**Tuning the volume per atom of SiGeO4 (Ima2) through the pressure**

At which pressure does the volume per atom of SiGeO4 (Ima2) reach 16.402 Å³, within 0.200 Å³? Calculations with PBE in SIESTA 5.4.2 are used to find out. Calculations are available only at 0, 1.5, 3 and 6 GPa.

The search begins at 0 GPa, which gives 21.200 Å³. It is established that pressure lowers the volume per atom. With the value so far too high, the search continues at 3 GPa. The result is 15.893 Å³. With the target between the values at 0 GPa and 3 GPa, the search moves to 1.5 GPa, which gives 16.386 Å³. With the target at 16.402 Å³, the result falls within the tolerance. The search therefore stops.